### Finding a crystal with a set maximum zone-centre phonon frequency without LO shift among crystals that contain phosphorus

I search 14 crystals that contain phosphorus for a maximum zone-centre phonon frequency without LO shift of 353 cm⁻¹ ± 10 cm⁻¹, calculating one candidate after another with r2SCAN in VASP. Earlier calculations supply the following mean nearest-neighbour distances for the candidates.

```
candidate  structure  mean nearest-neighbour distance (Å)
Ga2PN         P4/mmm                                2.366
Ta6As5P        P-62m                                2.584
Al4Sb2AsP       Pmm2                                2.492
Al4As3P        P-43m                                2.415
AlGaPN        Pmc2_1                                2.042
Al4SbAs2P       Pmm2                                2.445
Ga2PN           P3m1                                2.070
BiP              R3m                                2.735
Ga2SbP          P3m1                                2.442
MgSiP2          P3m1                                2.269
AlGaPN          Pmm2                                2.066
In2AsP           R3m                                2.581
Ca3PN          Pm-3m                                2.551
Ba2TlPCl2      P-6m2                                3.214
```

Among crystals that contain phosphorus, a larger mean nearest-neighbour distance has mostly gone with a lower maximum zone-centre phonon frequency without LO shift in earlier results. This guides which candidate I try next.

The search begins with Ga2PN (P3m1), with a maximum zone-centre phonon frequency without LO shift of 576 cm⁻¹.

The result is above the target. Next is Ca3PN, whose mean nearest-neighbour distance is larger at 2.551 Å. It gives 395 cm⁻¹.

From a straight line through the two latest results, the target lies near a mean nearest-neighbour distance of 2.663 Å. BiP, with 2.735 Å, is closest and gives 235 cm⁻¹.

Fitting a straight line to the last two results gives a mean nearest-neighbour distance of about 2.599 Å. The nearest candidate left is Ta6As5P, at 2.584 Å, which gives 352 cm⁻¹.

This crystal fits the requirement. Search complete.